It was to be determined at which biaxial strain in the (0001) plane the minimum direct gap of LaGaO3 (R-3c) comes to 4.77 eV within 0.06 eV. Calculations were performed with the unnamed code at the r2SCAN level. Runs are available at -1.2, 0, +1.2 and +2.4 % only.

Initially, 0 % was used, and 4.59 eV was obtained. The first value lies below the target. To establish which way to proceed, a second run was carried out at -1.2 %. The result was 4.87 eV. The search is ended without a suitable setting. For the neighbouring settings -1.2 % and 0 %, results on either side of 4.77 eV were obtained, and neither lies within the tolerance. The nearest result, 4.87 eV, was given by -1.2 %. Linear interpolation between the two places the target at about -0.8 %.